We search 15 crystals that contain niobium for a density of states near the Fermi level of 0.701 states/eV per atom, allowing 0.020 states/eV per atom either way. One candidate at a time, the density of states near the Fermi level is calculated with PBE in SIESTA.

Earlier calculations give us a starting point: the volume per atom of each candidate, shown in the table below.

```
candidate      structure  volume per atom (Å³)
HfNbCN            P4/mmm                 11.65
Nb2N               P-31m                 13.62
NbP            rock salt                 16.41
NbNiSi      half-Heusler                 15.29
NbW2Mo2             Fmmm                 16.39
NbRuN               P3m1                 13.02
NbS2            I4_1/amd                 19.39
HfTiTaNbN4          P2/m                 10.82
NbCu2Ir           P4/mmm                 14.21
ZrNbCN            P4/mmm                 11.86
NbWC                 R3m                 13.36
Nb3GeSnC3             Pm                 17.56
NbW2CN2            P-6m2                 10.61
NbC            rock salt                 11.32
Nb3Sn         Cu3Au type                 18.97
```

Earlier results show that, for crystals that contain niobium, the density of states near the Fermi level is mostly higher where the volume per atom is larger. This is the rule we use to pick candidates. The first candidate is NbCu2Ir, and its density of states near the Fermi level comes out at 0.978 states/eV per atom. Too high. The next candidate should have a smaller volume per atom, so we pick NbC, with 11.32 Å³, and get 0.373 states/eV per atom. Joining the last two results with a straight line points to a volume per atom of about 12.89 Å³. Among the remaining crystals, NbRuN is closest with 13.02 Å³. It yields 0.714 states/eV per atom. This is the crystal that meets the target, found after three runs.